Adjusting pressure to reach a target density in LaLuO3 (P3m1)

Using PET-OMat-S in UPET, runs on LaLuO3 (P3m1) are made at several values of pressure until the density comes to 8.9 g/cm³, within 0.1 g/cm³. No settings other than 0, 3, 6 and 12 GPa could be computed in this series.

The series began at 0 GPa, with a result of 8.2 g/cm³.

The present result is too low, and because pressure raises the density, the appropriate side of the range is clear. The next run, at 6 GPa, returned 8.6 g/cm³.

The last two results, joined by a straight line, indicate roughly 10.5 GPa. At 12 GPa, the closest setting, the result was 8.9 g/cm³.

The result agrees with the target of 8.9 g/cm³ within the tolerance, so no further runs are needed. The search took three runs.

The following table lists the runs in the order of their execution.

```
pressure (GPa)  density (g/cm³)
0                           8.2
6                           8.6
12                          8.9
```